We ask which of 10 point defects in crystals that contain selenium has a change in volume per atom of -1.42 %, within 0.10 %, and calculate the change in volume per atom one candidate at a time with rev-vdW-DF2 in VASP 6.6.1. Earlier calculations give the distance to the site's neighbours of each candidate, as the table lists.

| candidate | crystal structure | defect | mean distance to neighbours (Å) |
|---|---|---|---|
| NbWSe4 | P-3m1 | 25% Bi | 2.96 |
| Pt4Se5S3 | P3m1 | Sb-doped, cell of 36 atoms | 2.73 |
| ZrTiSeS3 | P3m1 | Bi-doped, cell of 24 atoms | 3.11 |
| Pt3TeSe5 | P3m1 | Al-doped, cell of 36 atoms | 2.59 |
| Ge2SeS | P2_1/m | 12.5% Sb | 2.75 |
| Mo2Te3Se | P-6m2 | Cl-doped, cell of 36 atoms | 2.56 |
| WMoSe3S | P3m1 | N-doped, cell of 24 atoms | 2.01 |
| WMoTe3Se | Pm | 8.33% Bi | 2.89 |
| Sb4Te5Se | R3m | P-doped, cell of 40 atoms | 2.71 |
| Ge3SnTeSe3 | Pm | 16.7% Sb | 2.92 |

The choice follows a trend in earlier results for point defects in crystals that contain selenium: a larger distance to the site's neighbours usually comes with a larger change in volume per atom. For Bi-doped ZrTiSeS3, the first candidate, we obtain a change in volume per atom of 0.38 %. Too high. The next candidate, P-doped Sb4Te5Se, has a smaller distance to the site's neighbours (2.71 Å) and yields -1.36 %. This crystal is the one the search looks for, so it ends here.